Take Sc3InN (Pm-3m). Which biaxial strain in the (001) plane gives it a mean nearest-neighbour distance of 2.3631 Å, to within 0.0040 Å? We'll find out by running PBEsol in Quantum ESPRESSO 7.5. The choices are -4.5, -3, -1.5 and 0 %. Those are the only settings we can run.

First run: 0 %. Result: 2.3911 Å. The last value was too high. We know stretching a crystal usually moves its atoms apart. That tells us the side to search. −1.5 % is next, and it gives 2.3651 Å. That is inside the tolerance. We end the search after two runs.